Calculations at the PBEsol level in VASP were used to locate the biaxial strain in the (001) plane at which TiO2 (I4_1/amd) attains a band gap of 1.83 eV, to within 0.01 eV. Runs can be carried out only at 0, +1, +2 and +3 %, with no intermediate settings.

A first calculation at 0 % gives a value of 2.08 eV. With the first run placed at one end of the range of settings and its result too high, all remaining candidates lie on a single side. Among them, +1 % comes next, and it gives 1.98 eV. The value approaches the target but does not yet reach it. Going further, to +3 %, gives 1.83 eV. With this result inside the tolerance, the search stops, having taken three runs in total.